# Adjusting biaxial strain in the (001) plane to reach a target strain normal to the plane in Ba2HfTiO6 (P4/mmm)

The task is to find the biaxial strain in the (001) plane that brings the strain normal to the plane of Ba2HfTiO6 (P4/mmm) to 0.9 % within 0.1 %. To this end, calculations were performed with PBEsol in VASP 6.6.1. The available settings are limited to -1.5, -0.75, +0.75 and +1.5 %, and calculations at intermediate values are not possible.

The initial run was made at +1.5 % and produced -0.8 %. It is established that a crystal that is stretched in a plane usually gets thinner across it. Given that the value so far is too low, the next setting to examine is -0.75 %, and its result is 0.4 %. A linear estimate from the last two results places the target at about -1.69 %. The run was made at -1.5 %, the closest setting available, and yielded 0.9 %. The search is therefore complete, having required three runs in total.